**Which of the crystals that contain zinc reaches a target formation energy**

We search 14 crystals that contain zinc for one with a formation energy of -0.83 eV/atom within 0.08 eV/atom, calculating the formation energy with PBEsol in VASP for one candidate at a time.

Earlier calculations provide the mean nearest-neighbour distance for every candidate, as the following table shows.

\begin{tabular}{lr}
\hline
candidate & mean nearest-neighbour distance (Å) \\
\hline
CaZn2CdO4 (Pm) & 2.0347 \\
MgZn2Cd3S6 (C2) & 2.4094 \\
ZnCd5Te3Se3 (Cm) & 2.6414 \\
Zn2Pb2SeS3 (P3m1) & 2.5159 \\
ZnSiSb2 (R3m) & 2.5785 \\
Zn6P3I2Br (P31m) & 2.3819 \\
TaZn2BAs4 (I-4) & 2.2300 \\
Zn3Pt2 (P6\_3/mmc) & 2.5374 \\
Mg2Zn4Ga3InO12 (Pm) & 1.9560 \\
Mg3Zn3Se4S2 (Pmn2\_1) & 2.4196 \\
MnZnTe2 (R-3m) & 2.7823 \\
MnZn2O3 (Imm2) & 1.9771 \\
SrZn2Ge2 (I4/mmm) & 2.7023 \\
SrHf2ZnO6 (P4/mmm) & 2.1938 \\
\hline
\end{tabular}

In earlier results for crystals that contain zinc, the formation energy is mostly higher where the mean nearest-neighbour distance is larger. This guides which candidate we examine next. The search begins with ZnCd5Te3Se3, which yields -0.46 eV/atom. Being above the target, this points to a crystal with a smaller mean nearest-neighbour distance, and Zn2Pb2SeS3, at 2.5159 Å, yields -0.49 eV/atom. Since the result is too high, the next candidate has a smaller mean nearest-neighbour distance. For MgZn2Cd3S6 (2.4094 Å), we obtain -0.80 eV/atom. With this result, the search finds the crystal that matches the target of -0.83 eV/atom.